Which strain along [0001] under uniaxial stress gives CdCO3 (R-3c) a volume per atom of 11.433 Å³, within 0.006 Å³, is the question here, and calculations with PET-OMAD-S in UPET 0.3.1 settle it. Runs are available at -0.75, 0, +0.75 and +1.5 % and at no other settings.

The search starts at −0.75 %, where the result is 11.392 Å³. The current result is too low, and stretching a crystal usually gives it more volume. The next run therefore uses +0.75 % and yields 11.472 Å³. The two most recent runs define a straight line that meets the target at about +0.02 %. The run at 0 %, the nearest available setting, gives 11.436 Å³. The value now falls within the tolerance, which ends the search after three runs.